Among 13 crystals of space group Fm-3m, a crystal with a band gap of 1.51 eV, within 0.10 eV, is sought. Each candidate is calculated in turn with PW91 using SIESTA.

The formation energy of each candidate is known from earlier calculations and is listed below.

```
candidate,formation energy (eV/atom)
Ba2ZrSnO6,-2.961
Ba2ZrTiO6,-3.465
TiCd2SiO6,-2.096
Cs2AuPtF6,-1.946
Sr3In,-0.264
Ca2TiSiO6,-3.135
Ba2LiAgF6,-3.255
Ba2HfPbO6,-2.613
V3W,-0.046
SrCaTi2O6,-3.388
Ba2TiSiO6,-3.010
Cs2AuPtH6,-0.294
Ba2TiPbO6,-2.490
```

The choice of candidates follows a trend seen in earlier results for crystals of space group Fm-3m, where a higher formation energy mostly goes with a smaller band gap. For Ba2ZrTiO6, the first candidate, the band gap comes out as 2.27 eV. With the result too high, the search turns to a higher formation energy. Ba2TiPbO6, with -2.490 eV/atom, gives 0.95 eV. Linear estimation from the last two results places the target near a formation energy of -2.904 eV/atom. The closest remaining candidate is Ba2ZrSnO6, at -2.961 eV/atom, which gives 3.40 eV. From a straight line through the last two results, the target corresponds to a formation energy of about -2.598 eV/atom. The nearest candidate left is Ba2HfPbO6, with -2.613 eV/atom. It gives 1.58 eV. The search ends here, since this crystal meets the target within the tolerance.